## Looking among crystals of space group Cc for one with the wanted mean nearest-neighbour distance

The question here is which of 13 crystals of space group Cc has a mean nearest-neighbour distance of 1.73 Å, within 0.04 Å. The mean nearest-neighbour distance is calculated with PET-OMAD-S+D3(BJ) in UPET 0.3.1, one candidate at a time.

For every candidate the mean atomic mass is already available, as shown in the following table.

```
candidate  mean atomic mass (u)
Mg2CdSe3                  66.32
Ga2S3                     47.13
Si3Ge3N8                  29.59
ZnP2O6                    24.81
Zn3GaBN4                  36.97
AlAgSeS                   61.47
Zn3AlGaN4                 38.76
Cd3Se2S                   87.87
Al2S3                     30.03
InP3O9                    27.06
Ge2SiN4                   32.77
ZnSiS3                    37.93
PNO                       20.33
```

Among crystals of space group Cc, a higher mean atomic mass has mostly gone with a larger mean nearest-neighbour distance in earlier results. That helped decide which candidate to try. Starting with PNO, the result was 1.58 Å. That is too low, so the next candidate has a higher mean atomic mass: Si3Ge3N8, with 29.59 u. It gave 1.76 Å. Since that is close enough to 1.73 Å, this crystal is the one the search was meant to find, and the search ends after two runs.